### The elastic constant C11 of crystals of space group P3m1 that contain nitrogen and the choice of a suitable crystal

From 8 crystals of space group P3m1 that contain nitrogen, a crystal is to be identified whose elastic constant C11 is 235 GPa, within 10 GPa. The elastic constant C11 is obtained one candidate at a time from PBEsol calculations in the unnamed plane-wave code. For each candidate, the formation energy has already been calculated. The values are as follows.

| candidate | formation energy (eV/atom) |
|---|---|
| Ga3InAs2N2 | 0.0016 |
| YGa2InN4 | −0.5468 |
| B4PN3 | −0.6968 |
| NbMoN | −0.5836 |
| HfWCN | −0.7011 |
| Ga2AsN | −0.1119 |
| Hf2NbCN2 | −1.4450 |
| ZrHfNbN3 | −1.6692 |

The choice is guided by earlier results for crystals of space group P3m1 that contain nitrogen: where the formation energy is higher, the elastic constant C11 mostly takes a smaller value. Starting with NbMoN, the calculated elastic constant C11 is 377 GPa. As the value exceeds the target, the next candidate should have a higher formation energy. This is Ga2AsN, at −0.1119 eV/atom, which gives 145 GPa. Since the value is too low, a candidate with a lower formation energy is chosen, namely YGa2InN4 (−0.5468 eV/atom). The calculation gives 224 GPa. The search therefore ends without a match. On the evidence of the results so far and the rule that guided the search, the wanted crystal should have a formation energy between −0.5836 eV/atom and −0.5468 eV/atom, yet none of the untried candidates falls within that interval. The closest value obtained was that of YGa2InN4, at 224 GPa.